To find the biaxial strain in the (001) plane at which the maximum zone-centre phonon frequency without LO shift of MgO (rock salt) comes to 436.56 cm⁻¹ within 3.00 cm⁻¹, we ran PBEsol calculations in Quantum ESPRESSO. The possible settings were 0, +0.8, +1.6 and +2.4 %, and runs were restricted to these.

The first run, at 0 %, gave 386.06 cm⁻¹. After the first run at the end of the range gave too low a value, the only settings left were on one side of it. We ran +1.6 % next. The result was 421.45 cm⁻¹. Following a straight line through the last two points, the target should be reached near +2.28 %. We used +2.4 %, the nearest available setting, and obtained 438.05 cm⁻¹. This was within the tolerance, so the search ended after three runs.